### Search over biaxial strain in the (10-10) plane for a target mean nearest-neighbour distance of AlN (wurtzite)

Calculations with revPBE+D3(BJ) in CP2K 2026.2 were used to find the biaxial strain in the (10-10) plane giving AlN (wurtzite) a mean nearest-neighbour distance of 1.8687 Å, within 0.0007 Å. Only the settings -1, -0.5, 0, +0.5 and +1 % were available for the runs.

The run at 0 % came first and gave 1.8738 Å. The result up to this point was too high, and stretching a crystal usually moves its atoms apart. The search therefore went on with -0.5 %, which gave 1.8692 Å. That met the target of 1.8687 Å within the tolerance, so the search stopped.